## Finding the strain along [001] under uniaxial stress that gives ScInN2 (P4/mmm) a target volume per atom

The task is to find the strain along [001] under uniaxial stress at which ScInN2 (P4/mmm) has a volume per atom of 12.12 Å³, to within 0.01 Å³. The calculations use r2SCAN in VASP 6.6.1. We can only run the calculation at the following settings: -1, -0.5, 0, +0.5 and +1 %.

The first run, at -0.5 %, gives 12.09 Å³. The value so far is too low. Since stretching a crystal usually gives it more volume, the next run uses +0.5 %, which gives 12.15 Å³.

A straight line through the last two runs reaches the target at about 0.00 %. The nearest setting available is 0 %, and it gives 12.12 Å³. With this, we are within the tolerance of the target, and no further runs are needed.